For HfTiGe2 (Amm2), the shear strain between [001] and [100] is varied until the Fermi velocity is 3.74 ×10⁵ m/s within 0.02 ×10⁵ m/s. All runs use PBE in GPAW. The crystal structures had been relaxed with PBEsol before these calculations. Calculations can be run at 0, +1.5, +3 and +4.5 % only.

Starting at 0 % gives 4.11 ×10⁵ m/s.
Run one, at the limit of the range, gave too high a value, which leaves the settings on one side. Of these, +1.5 % is next and yields 4.03 ×10⁵ m/s.
Not far enough yet. A run further on, at +3 %, yields 3.88 ×10⁵ m/s.
Taking the last two runs as a straight line, the target falls at about +4.4 %. The closest setting available, +4.5 %, yields 3.74 ×10⁵ m/s.
This is within the tolerance. The search is complete after four runs.